The task is to find the biaxial strain in the (001) plane at which Th3Tl5 (Cmcm) has a volume per atom of 28.90 Å³, within 0.02 Å³, using MACE-MPA-0 calculations in MACE 0.3.16. Here the choice is restricted: a run can be set up at -0.5, 0, +0.5 and +1 %, but nowhere else.

Starting at +1 %, the calculation gives 29.04 Å³.

The result so far is too high, and physics points the way: stretching a crystal usually gives it more volume. Moving accordingly to 0 % gives 28.77 Å³.

Drawing a straight line through the last two results points to roughly +0.48 %. The closest setting on offer, +0.5 %, yields 28.91 Å³.

That meets the target within the tolerance, so no further runs are needed.